# Finding a target effective electron mass among crystals that contain cadmium

Which of these 9 crystals that contain cadmium reaches an effective electron mass of 0.14 mₑ within 0.01 mₑ? Running them in turn with PBEsol in VASP 6.6.1.

The table lists the band gap for each candidate. These values come from earlier calculations.

```
candidate     structure  band gap (eV)
Mg4Cd4Se3S5         R3m          1.049
Ca2CdC3N6          C2/m          2.931
Mg2Cd2SeS3         P3m1          1.736
Mg2ZnCdS4            Cm          2.080
Zn2Cd4Se3S3        P3m1          0.645
Cd4TeSe3             Cm          0.313
MgCd5Se3S3           Pm          0.921
Na4ZnCdS4          I222          2.004
MgZn2CdSe2S2         Cm          1.554
```

For crystals that contain cadmium, a larger band gap mostly goes with a larger effective electron mass. That is from earlier results. We use it to pick the next candidate.

1. Zn2Cd4Se3S3 first. Result: 0.09 mₑ.
2. This is below the target, so a crystal with a larger band gap is next: MgCd5Se3S3, with 0.921 eV. It gives 0.11 mₑ.
3. Linear estimate for band gap: 1.335 eV. MgZn2CdSe2S2 is closest among those left, with 1.554 eV. Value 0.14 mₑ.

Result for MgZn2CdSe2S2 is 0.14 mₑ, close enough to 0.14 mₑ. Search ends after three runs.